Among 16 crystals that contain indium, we looked for a crystal whose band gap came to 1.639 eV, to within 0.100 eV, running HSE06 in the unnamed plane-wave code for one candidate at a time. We did not relax the structures in these runs. That had been done beforehand with PBEsol.

For every candidate the mean atomic mass was on hand from the start, listed in the table below.

```
candidate,structure,mean atomic mass (u)
LaIn2N3,P-3m1,68.4
In2BiSb,P4mm,140.1
Sc2InCu3O6,C2/m,40.9
GaInN2,Pmc2_1,53.1
Cs2InAuBr6,Fm-3m,105.7
AlInCu2O4,C2/m,41.6
In2Pb3O5F2,I4/mmm,80.8
GaIn5SbN5,P3m1,69.6
ScGa2InO6,R3,39.5
InAu3,Pmmn,176.4
Ca2In2O5,C2/c,43.3
InN,rock salt,64.4
InCuO,P-42m,64.8
NbInO4,P-4m2,45.3
Sc5InN6,P2/m,35.3
In4I2BrCl,Cm,103.6
```

Among crystals that contain indium, earlier results showed a higher mean atomic mass mostly going with a smaller band gap, and that guided which candidate we picked. First up was LaIn2N3. Its band gap was 1.297 eV. That was too low, so the next crystal had a lower mean atomic mass. It was InN, with 64.4 u, and it gave 1.011 eV. The result for InN moved away from the target, against the rule of thumb, so mean atomic mass was not all that mattered. We went on with the search. Since the result was below the target, we moved to a lower mean atomic mass and took NbInO4 (45.3 u), which gave 3.375 eV. The value was too high. Next came GaInN2, a crystal with a higher mean atomic mass (53.1 u), and it gave 1.609 eV. This was the crystal we wanted, so we stopped there.